Among 10 crystals that contain zirconium, I looked for one with a band gap of 0.989 eV, within 0.200 eV, calculating one at a time with PBEsol in GPAW 26.7.0. I have listed the mean nearest-neighbour distance for every candidate below, as known from earlier calculations.

```
candidate	structure	mean nearest-neighbour distance (Å)
ZrHf4SnO12	I222	1.94
ZrSnO4	P2_1/c	2.07
ZrTi3O8	Pm	1.86
BaZrTe3	P6_3/mmc	3.06
Zr3HfC4	Pm-3m	2.33
Cs2ZrF6	P-3m1	2.25
Zr3Ti2Si3	P6_3/mcm	2.68
ZrPtSi	P4/nmm	2.63
Ba3Zr3Sn2C2	P-4m2	2.61
Ba2Zr6BCl17	I4/m	2.53
```

Among crystals that contain zirconium, a larger mean nearest-neighbour distance has mostly gone with a smaller band gap in earlier results. That steered which candidate I picked next.

First up was BaZrTe3, with a result of 0.000 eV.

To bring the value up, I chose Zr3Ti2Si3, with a smaller mean nearest-neighbour distance of 2.68 Å, and it gave 0.000 eV.

Too low, so I picked Ba2Zr6BCl17, whose mean nearest-neighbour distance of 2.53 Å is smaller. Its result was 1.053 eV.

This one fits, and the search ended after three runs.